Finding the biaxial strain in the (001) plane that gives WMo (CsCl type) the wanted volume per atom

We looked for the biaxial strain in the (001) plane at which the volume per atom of WMo (CsCl type) comes to 15.62 Å³, give or take 0.03 Å³. All runs were done with LDA in Quantum ESPRESSO. We only have calculations at -1, 0, +1 and +2 %, so those are the settings to choose from.

The search begins at 0 %, with a result of 15.21 Å³.

So far the result is too low. We know that stretching a crystal usually gives it more volume, so the search moves to +2 %. That run gives 15.61 Å³.

This is close enough to the target of 15.62 Å³, and the search ends after two runs.